### Progress on finding the biaxial strain in its plane that gives WTeSe (single layer) the wanted maximum zone-centre phonon frequency without LO shift

Using PBE in GPAW, we searched for the biaxial strain in its plane that brings the maximum zone-centre phonon frequency without LO shift of WTeSe (single layer) to 264.4 cm⁻¹, with a tolerance of 0.7 cm⁻¹. Our runs are restricted to 0, +1.5, +3 and +4.5 %, which means any answer must come from among these points.

A first run at 0 % yielded 273.9 cm⁻¹. After the first run, made at an extreme of the range, came out too high, the direction of the search was fixed, and the following run at +1.5 % produced 269.5 cm⁻¹.

A linear estimate from the latest two points places the target at roughly +3.2 %, and the run at the nearest setting, +3 %, returned 264.7 cm⁻¹. The result matches the target of 264.4 cm⁻¹ within the tolerance, and with three runs made the search was finished.